The strain along [001] under uniaxial stress that gives Fe (bcc) a chosen density

The target is a density of 8.452 g/cm³ for Fe (bcc), within 0.006 g/cm³. The setting to vary is strain along [001] under uniaxial stress. Each run uses PBEsol in GPAW. The settings at which a calculation may be performed are restricted to -3.6, -2.4, -1.2 and 0 %.

At -2.4 %, the first run yields 8.503 g/cm³. So far the result was too high. It is known that stretching a crystal usually lowers its density. That pointed to -1.2 % as the next setting. The run gave 8.470 g/cm³.

The last two runs give a straight line. That line hits the target at roughly -0.5 %. So the next run is at 0 %. It yields 8.438 g/cm³. Between -1.2 % and 0 % there is no other setting. The target, 8.452 g/cm³, falls between their results. Neither is close enough. The best result is 8.438 g/cm³, from 0 %. Interpolating linearly gives an estimate of about -0.5 %.